Target transverse strain for Zn4CdSe4S (R3m): a scan over strain along [0001] under uniaxial stress

We seek the strain along [0001] under uniaxial stress for which the transverse strain of Zn4CdSe4S (R3m) equals 0.39 % within 0.04 %. The calculations are done with PBE using VASP 6.6.1. Runs were possible only at the settings -1.5, -0.75, +0.75 and +1.5 %.

The first run, at +1.5 %, gives -0.38 %. The value obtained so far is too low. Since a crystal that is stretched in one direction usually shrinks across it, the search moves to -0.75 %. This run gives 0.20 %. Fitting a straight line to the last two runs points to about -1.49 %. We take -1.5 % as the nearest option. The result is 0.40 %. The result falls within the tolerance. In total, the search took three runs.

The table below lists all runs described above, in the order in which they were made.

```
strain (%)  transverse strain (%)
1.5                         -0.38
-0.75                        0.20
-1.5                         0.40
```